### Searching films that contain oxygen for a given electron affinity

This search runs through 10 films that contain oxygen one by one. It stops at an electron affinity of 3.8 eV, within 0.1 eV. All calculations use PBE in the unnamed code.

Each candidate has a band gap from earlier calculations. These are listed below.

| candidate | crystal structure | film | band gap (eV) |
|---|---|---|---|
| NaNbO3(10-11) | R-3 | 17.9 Å | 3.866 |
| CaSb2O6(11-20) | P-31m | 5.3 Å | 2.127 |
| GeO2(110) | rutile | 12.7 Å | 1.320 |
| GaInO3(001) | C2/m | 11.9 Å | 0.512 |
| MgGeO3(001) | C2/m | 11.5 Å | 1.405 |
| TaNO(010) | P2_1/c | 7.6 Å | 0.697 |
| Ga2O3(11-20) | R-3 | 10.2 Å | 2.017 |
| Ta2O5(100) | Cmmm | 9.7 Å | 2.295 |
| InHO2(100) | Pmn2_1 | 16.7 Å | 1.538 |
| Zr3HfO8(001) | Immm | 6.9 Å | 3.747 |

Earlier results for films that contain oxygen show a trend. Those with a larger band gap mostly have a smaller electron affinity. This guides the choice. The search starts with GaInO3(001). The result is 6.0 eV. The value lies above the target. A candidate with a larger band gap is needed. Ta2O5(100), at 2.295 eV, gives 3.8 eV. The result matches 3.8 eV. This crystal is the answer.